# Finding the right share of Ir replaced by Rh for a chosen volume per atom in Co3Ir (P-6m2)

We look for the share of Ir replaced by Rh that gives Co3Ir (P-6m2) a volume per atom of 12.08 Å³, within 0.01 Å³. Each run is a PBE calculation in VASP. Runs were possible at a fixed set of settings only. These were 0, 33.3, 66.7 and 100 %.

At 66.7 %, the calculation gives 11.98 Å³. The result is below the target. We need a second point to learn the direction. At 33.3 %, we get 12.04 Å³. A linear estimate puts the target at roughly 11 %. We try 0 %, the nearest setting, and get 12.11 Å³. Between 0 % and 33.3 % there are no other settings to try. Their results fall on either side of 12.08 Å³, but neither is close enough. The nearer one is 0 %, which gives 12.11 Å³. A straight line between the two results crosses the target at about 14 %.